This page tracks a search through 10 crystals of space group P-3m1 for a maximum zone-centre phonon frequency without LO shift of 478 cm⁻¹ within 20 cm⁻¹, with each candidate calculated separately in SevenNet at the SevenNet-0 level.

The table below collects the bulk modulus for every candidate, taken from earlier calculations.

| candidate | bulk modulus (GPa) |
|---|---|
| Mg3P2 | 67 |
| Ce2ZrS6 | 80 |
| Cr2MoN3 | 313 |
| NbAl4C4 | 177 |
| Co2PtSi6 | 163 |
| Sc2AlN3 | 241 |
| Mo4BP2C | 280 |
| Y2O3 | 141 |
| CrW2MoN4 | 385 |
| HfMoN2 | 291 |

To pick candidates, we rely on what earlier results for crystals of space group P-3m1 show: those with a higher bulk modulus mostly also have a higher maximum zone-centre phonon frequency without LO shift. The search begins with Ce2ZrS6, at 263 cm⁻¹. Below target. A candidate with a higher bulk modulus is taken: NbAl4C4, bulk modulus = 177 GPa, giving 821 cm⁻¹. The linear estimate from the last two results is a bulk modulus of about 117 GPa, so we take Y2O3, whose bulk modulus of 141 GPa is nearest among those left. It gives 474 cm⁻¹. With this result the search is complete, as this crystal is the one we set out to find.